Finding the thickness of a film with (110) faces that gives CdGeAs2 (I-42d) a chosen minimum direct gap

We want to find the thickness of a film with (110) faces at which the minimum direct gap of CdGeAs2 (I-42d) comes to 1.186 eV, to within 0.020 eV, and use r2SCAN+D3(BJ)-ATM calculations in the unnamed code for this purpose. The calculations can only be run at the following settings: 4.2, 8.4, 12.6 and 16.8 Å.

Our first run is at 12.6 Å. It gives 1.025 eV. This value lies below the target. One run alone does not tell us in which direction to go, so we try 8.4 Å next and obtain 1.039 eV.

That step was not large enough, although the direction was correct. At 4.2 Å, further along, the result is 1.196 eV. This is within the tolerance of the target, so the search ends here.